We look among 15 crystals that contain copper for a mean nearest-neighbour distance of 2.202 Å, within 0.030 Å. The mean nearest-neighbour distance is computed for a single candidate at a time, using MACE-MPA-0 in MACE. For each candidate, the table shows its known mean atomic mass.

\begin{tabular}{lr}
\hline
candidate & mean atomic mass (u) \\
\hline
Sr2CuBrO2 (R-3m) & 58 \\
Zn2AlCuTe4 (I-42m) & 91 \\
AlGa2InCu2O8 (Pm) & 38 \\
Cs2CuAuO2 (C2/m) & 93 \\
CoNiCu2 (P4mm) & 61 \\
Cu2AgSn (Cmcm) & 88 \\
AlCuTe2 (R3m) & 86 \\
Li4AlCu2Ag (R-3m) & 36 \\
BaSrCuO3 (C2/m) & 56 \\
NaCu2AuHg2I8 (F222) & 126 \\
SrCu3O4 (Cmmm) & 43 \\
CoCu3 (Imm2) & 62 \\
CdCu2SnO4 (P-3m1) & 53 \\
InCu5 (P-62m) & 72 \\
TaCu (WC type) & 122 \\
\hline
\end{tabular}

A rule of thumb guides the next pick. In earlier results for crystals that contain copper, those with a higher mean atomic mass mostly have a larger mean nearest-neighbour distance.

First up is Cu2AgSn, with a mean nearest-neighbour distance of 2.683 Å. To bring the value down, we need a lower mean atomic mass. SrCu3O4 has 43 u and gives 2.030 Å. Draw a straight line through the last two points. It reaches the target at a mean atomic mass of roughly 55 u. BaSrCuO3, at 56 u, is the closest match left. It gives 2.198 Å. That is close enough to 2.202 Å. The search among the crystals ends here.